Which crystal to pick among crystals that contain copper for a target Debye temperature

Among 9 crystals that contain copper, the task is to find one with a Debye temperature of 375.0 K, within 10.0 K. Candidates were run with MACE-MPA-0 in MACE 0.3.16, one by one. Previous calculations already provide the volume per atom for all candidates. They are collected in the table.

```
candidate      structure  volume per atom (Å³)
Cu2SnBi            P-6m2                 20.61
Ni5CuSe6             R-3                 15.88
Cs2K3CuTeO2        P-4m2                 33.90
Co3Cu         Cu3Au type                 11.18
NiCuPd4Sn2          Pmmm                 15.69
AlCuRh              P3m1                 13.64
Ni2CuIr             Pmmm                 12.19
Co3Cu              P-6m2                 11.19
CdCu2SiTe3Se          Cm                 27.54
```

Within crystals that contain copper, the volume per atom and the Debye temperature have mostly moved in opposite directions in earlier results: a larger volume per atom, a lower Debye temperature. That helps decide where to look.

The search begins with NiCuPd4Sn2, which gives 295.8 K. Since the value is too low, the next candidate should have a smaller volume per atom. That is Co3Cu (Cu3Au type), at 11.18 Å³, and it yields 468.8 K. Drawing a straight line through the two most recent results gives a volume per atom of roughly 13.63 Å³. Among those left, AlCuRh (13.64 Å³) is nearest, and its result is 369.7 K. That settles it. This crystal is the one looked for, after three runs in total.